## Which of the crystals that contain oxygen has the band gap we need

My goal was to find, among 10 crystals that contain oxygen, one whose band gap comes to 5.7 eV within 0.1 eV. I ran LDA calculations in SIESTA 5.4.2 for one candidate at a time. Before these calculations I had relaxed the crystal structures with PBEsol. I already had the mean atomic mass for all of them:

```json
[
  {"candidate": "ZnCuO2 (R3m)", "mean atomic mass (u)": 40},
  {"candidate": "SiO2 (Pna2_1)", "mean atomic mass (u)": 20},
  {"candidate": "TiSi2O6 (P-3m1)", "mean atomic mass (u)": 22},
  {"candidate": "Mg3CoO4 (Pm)", "mean atomic mass (u)": 24},
  {"candidate": "Mg4Zn3O7 (Cm)", "mean atomic mass (u)": 29},
  {"candidate": "TaRuO4 (P2_1/c)", "mean atomic mass (u)": 58},
  {"candidate": "V3MoO6 (R3)", "mean atomic mass (u)": 34},
  {"candidate": "HfTiMn2O6 (R3)", "mean atomic mass (u)": 43},
  {"candidate": "MoO2 (rutile)", "mean atomic mass (u)": 43},
  {"candidate": "HfVCu2O4 (P4/mmm)", "mean atomic mass (u)": 53}
]
```

The choice was guided by earlier results on crystals that contain oxygen: those with a higher mean atomic mass mostly have a smaller band gap.

1. I began with TaRuO4 and found a band gap of 0.0 eV.
2. As the last result was too low, the search moved to a lower mean atomic mass and took SiO2 (20 u), giving 5.7 eV.

That makes this the crystal I was after, matching 5.7 eV closely enough.